Using FLEUR at the LDA level, we search for the strain along [0001] under uniaxial stress that brings the density of states near the Fermi level of FeCoNi (P3m1) to 1.40 states/eV per atom within 0.01 states/eV per atom. Prior to these calculations, the geometries were relaxed using PBEsol. Runs are available at -2, 0, +1 and +2 % and at no intermediate values.

Initially, at +1 %, the value is 1.45 states/eV per atom.

This is too high, and one run does not indicate the direction, so a second run at 0 % follows. It gives 1.51 states/eV per atom.

Next comes +2 %, the setting closest to the linear estimate of about +1.8 %. It gives 1.40 states/eV per atom.

This value is within the tolerance, and the search stops here after three runs.